# Matching a set shear modulus within a group of crystals of three elements

Among 16 crystals of three elements, one with a shear modulus of 59.55 GPa (tolerance 4.00 GPa) is sought. Each candidate is calculated in turn with MACE-MPA-0 in MACE 0.3.16.

Each candidate's mean nearest-neighbour distance, taken from earlier calculations, is listed below.

| candidate | structure | mean nearest-neighbour distance (Å) |
|---|---|---|
| NbSi6C7 | R3m | 1.9158 |
| Ni3IrSi4 | Pm | 2.3188 |
| TaNbW | Amm2 | 2.8011 |
| MnNi2Pd | I-4m2 | 2.6123 |
| Ga3In5Pt4 | P-43m | 2.7196 |
| Nb7MoN8 | Pmm2 | 2.1975 |
| Fe2Ni3Pt2 | I4/mmm | 2.5703 |
| Ba4CaO5 | I4/m | 2.5917 |
| Nb6GaPb | Pm-3 | 2.6671 |
| TiIr2Mo5 | P-4m2 | 2.5374 |
| Al4As3P | Cm | 2.4281 |
| MnNi5Pt2 | Cmmm | 2.5913 |
| GaIn3Pt2 | P-4m2 | 2.7458 |
| Pt3Te2Se4 | C2/m | 2.5714 |
| LiTbPb | half-Heusler | 2.8841 |
| Ru8Si7Ge | Cm | 2.4610 |

The choice is guided by earlier results for crystals of three elements: a larger mean nearest-neighbour distance mostly means a lower shear modulus.

Start with Ga3In5Pt4: 18.26 GPa. The result is too low. Ru8Si7Ge, with the smaller mean nearest-neighbour distance of 2.4610 Å, follows and gives 112.03 GPa. A linear estimate places the target near a mean nearest-neighbour distance of 2.6057 Å. Of the remaining candidates, MnNi2Pd (2.6123 Å) is closest and yields 69.51 GPa. By a straight line through the last two results, the target lies at a mean nearest-neighbour distance of about 2.6477 Å, so Nb6GaPb (2.6671 Å) is next: 62.18 GPa. This crystal is therefore the answer, found after four runs.